We want to find the share of As replaced by P at which GaAlAs2 (P-4m2) has a transverse speed of sound of 3.042 km/s, with a tolerance of 0.040 km/s. To do this, we run PBE calculations in the unnamed code at several settings. Runs were not possible at arbitrary settings. We could use 0, 25, 50, 75 and 100 % and no others.

At 50 %, the starting point, the calculation yields 3.424 km/s. This is too high, and a single run does not tell us which way to go. So we make a second run, at 100 %, which gives 3.937 km/s. The change went in the wrong direction, so the next run is at 0 %, on the opposite side, giving 3.046 km/s. This result meets the target within the tolerance, so we stopped the search at this point.